Search over biaxial strain in the (001) plane for Mg2GeS2O2 (Cm). Target minimum direct gap: 0.988 eV ± 0.006 eV. Method PBEsol, program GPAW 26.7.0. Runs are possible only at -1.2, 0, +1.2 and +2.4 %.

First run at 0 % gives 1.044 eV. Result too high, direction unknown. At -1.2 %: 0.989 eV. This is within tolerance of the target, so the search ends.